# GaAlN2 (Pmn2_1): finding the pressure that gives the wanted lattice parameter c

This page records a search for the pressure that brings the lattice parameter c of GaAlN2 (Pmn2_1) to 5.051 Å (tolerance 0.003 Å), using SevenNet-l3i5+D3(BJ) in SevenNet. The only settings available for runs are 0, 2, 4 and 6 GPa.

First run: 0 GPa, result 5.101 Å. The result so far is too high. Since pressure usually shortens the lattice parameters, I moved to 4 GPa, which gives 5.066 Å. A straight line through the last two runs reaches the target at about 5.7 GPa. The nearest setting available is 6 GPa, which gives 5.050 Å. That is within the tolerance, so the search ends here.